We ask at which biaxial strain in the (0001) plane the volume per atom of ScMn2BiO6 (R3) reaches 12.20 Å³, within 0.02 Å³, and answer this with calculations using MACE-MPA-0 in MACE. Runs are available at -2.4, -1.6, -0.8 and 0 % and at no other settings.

The first run, at 0 %, gives 12.30 Å³. The search now has a value that is too high. Because stretching a crystal usually gives it more volume, it turns to −0.8 %, and this run produces 12.20 Å³. This meets the target of 12.20 Å³ within the tolerance, so no further runs are needed.